Crystals of three elements: search by minimum direct gap

This search goes through 12 crystals of three elements until one reaches a minimum direct gap of 1.0 eV within 0.1 eV. Calculations use PBEsol in FLEUR MaX-R8.1, one candidate at a time. Structures come from an earlier relaxation with rev-vdW-DF2. The table below lists the known mean atomic mass for every candidate.

```
candidate  structure  mean atomic mass (u)
GeSnO2        P4/nmm                 55.83
Ge2SeS        P2_1/m                 64.07
MgGeO2        P4/nmm                 32.23
MgSnO2        P4/nmm                 43.75
Sn5Se6S4       P-3m1                 79.71
Pb2SeS        P4/nmm                131.36
MoTeSe         P-3m1                100.84
SnPbCl4         C2/m                 77.95
GeBi2Te4         R3m                143.00
MgPbO2        P4/nmm                 65.88
Sc2Ge2Se5      P-3m1                 70.00
Sn2AsF        Pmn2_1                 82.83
```

For crystals of three elements, earlier results link a higher mean atomic mass to a smaller minimum direct gap in most cases. This trend guides which candidate is tried next.

Starting with Sc2Ge2Se5, we obtain a minimum direct gap of 0.7 eV. Below the target, so the search turns to a lower mean atomic mass. Ge2SeS, at 64.07 u, yields 1.0 eV. The search therefore ends here, with this crystal as the one sought.